### Looking through crystals that contain ruthenium for a given mean nearest-neighbour distance

This section describes a search among 11 crystals that contain ruthenium for a mean nearest-neighbour distance of 2.4552 Å, allowing 0.0200 Å. Candidates are calculated one at a time with PBE in GPAW.

The known values of the mean atomic mass for all candidates are collected in the table below.

| candidate | structure | mean atomic mass (u) |
|---|---|---|
| Co2CuRu | P-6m2 | 70.6 |
| Ru4Si3Ge | R3 | 70.1 |
| IrRu2 | CdI2 type | 131.5 |
| Rh2Ru3 | C2/m | 101.8 |
| Ru5Mo | P-6m2 | 100.2 |
| CoPdRuSi6 | I4mm | 48.3 |
| Ni2RuSi6 | P-3m1 | 43.0 |
| Sr2TiRuO6 | I4/m | 42.0 |
| Ta2RuRe | Heusler | 162.3 |
| TaRu | P4/mmm | 141.0 |
| RuAs2 | Pnnm | 83.6 |

Earlier results for crystals that contain ruthenium show that those with a higher mean atomic mass mostly have a larger mean nearest-neighbour distance. We use this to guide the choice among the candidates.

1. Starting with TaRu, we obtain a mean nearest-neighbour distance of 2.7567 Å.
2. The result lies above the target, and we therefore turn to a crystal with a lower mean atomic mass: RuAs2, whose mean atomic mass is 83.6 u. It gives 2.4642 Å.

With this value inside the tolerance, the search is complete after two runs, and this crystal is the one sought.